I look for a band gap of 1.3 eV, within 0.1 eV, among 10 crystals that contain nitrogen. The calculations are done with PBE+D3 in CP2K, one crystal at a time. Here is the mean nearest-neighbour distance of each candidate, as found in earlier calculations.

```
candidate	mean nearest-neighbour distance (Å)
Mg2CdN2 (P-3m1)	2.2083
Al2Ga3Sb3N2 (Imm2)	2.1789
AlIn3As3N (P3m1)	2.3764
InAlN2 (P4/mmm)	2.2222
InAlN2 (R3m)	1.9818
Al3As2N (Imm2)	2.1040
AlGa3As2N2 (Cmm2)	2.1162
AlB5N6 (Amm2)	1.4759
ZnSiN2 (R3m)	1.7835
AlB3N4 (R3m)	1.5799
```

Earlier results tell me that, for crystals that contain nitrogen, the band gap mostly goes down when the mean nearest-neighbour distance goes up. This guides which candidate I try next. I start with Al3As2N, whose band gap comes out at 0.0 eV. That is too low, so I turn to a crystal with a smaller mean nearest-neighbour distance: ZnSiN2, at 1.7835 Å. It gives 0.8 eV. A straight line through the last two results puts the target at a mean nearest-neighbour distance of about 1.5832 Å. Of the crystals left, AlB3N4 comes nearest, at 1.5799 Å, and it gives 3.0 eV. Let me sum up where the search stands after three runs. Judging by the results and the rule I followed, the mean nearest-neighbour distance I need lies between 1.5799 Å and 1.7835 Å. No candidate left untried has a mean nearest-neighbour distance in that window. The best I found was 0.8 eV, for ZnSiN2.